Looking through iodine-doped crystals for the substitution energy we are after

Here is the question. Which of these 12 iodine-doped crystals has a substitution energy of 1.265 eV, within 0.060 eV? We calculate the substitution energy one candidate at a time, with PBEsol in VASP.

Here is the change in volume per atom of each candidate. We know these from earlier calculations.

```
candidate   crystal structure                     defect  change in volume (%)
CsCl                CsCl type  I-doped, cell of 32 atoms                  2.63
LiInAsCl                  R3m  I-doped, cell of 28 atoms                  1.91
BeCd2Te3                 P3m1  I-doped, cell of 24 atoms                  3.16
In7Te10                   R32  I-doped, cell of 34 atoms                  0.01
GaIn2Te3                P-3m1  I-doped, cell of 24 atoms                  1.84
FeSe2                    Pnnm  I-doped, cell of 24 atoms                  2.83
NaAgBr2                  R-3m  I-doped, cell of 28 atoms                  1.60
VTl3Se4                 I-43m  I-doped, cell of 32 atoms                  1.84
MgCdTe2                 P-4m2  I-doped, cell of 32 atoms                  2.07
MgZn5Te3S3               P3m1  I-doped, cell of 36 atoms                  3.37
Cd3TeS2                Cmc2_1  I-doped, cell of 36 atoms                  1.42
Pb3SeS2                I4/mmm  I-doped, cell of 30 atoms                  2.56
```

For iodine-doped crystals, a larger change in volume per atom mostly goes with a higher substitution energy. That is what earlier results show. So it guides which candidate we pick.

Take I-doped Pb3SeS2 first. It gives 0.440 eV.

The value is below the target. Next comes a crystal with a larger change in volume per atom: I-doped MgZn5Te3S3, at 3.37 %. Its result is 1.304 eV.

That is close enough to the target. This crystal is the one, and it took two runs to find.